Calculations with PBEsol in GPAW 26.7.0 are used to identify the share of Ta replaced by Zr that brings the bulk modulus of TaC (rock salt) to 344.90 GPa, within 5.00 GPa. Only the settings 0, 25, 50, 75 and 100 % are accessible to calculation.

An initial calculation at 75 % yields 263.45 GPa.

The value falls short of the target, but one run gives no indication of the direction to take. A second run at 50 % gives 289.10 GPa.

The last step went in the right direction but not far enough. The next run is therefore made at 0 %, further along, and gives 344.92 GPa.

The result is therefore close enough to the target of 344.90 GPa, and the search ends after three runs.